**Finding the pressure that gives Ga2B2AsN3 (Pmm2) a chosen lattice parameter c**

The question is at which pressure the lattice parameter c of Ga2B2AsN3 (Pmm2) reaches 5.4174 Å, within 0.0010 Å. Calculations with rVV10 in the unnamed code answer it. Runs are available only at 0, 1, 2, 3 and 4 GPa.

The first setting is 4 GPa. It gives 5.4023 Å. So far the value is too low. It is known that pressure usually shortens the lattice parameters. The search therefore moves to 2 GPa, which gives 5.4151 Å. The result moved the right way, not far enough. The search goes on to 1 GPa, which gives 5.4216 Å. The search ends without a match. 1 GPa and 2 GPa are adjacent settings, and their results bracket 5.4174 Å. Neither is close enough. 2 GPa comes closest, at 5.4151 Å. Between the two, a straight line crosses 5.4174 Å at about 1.6 GPa.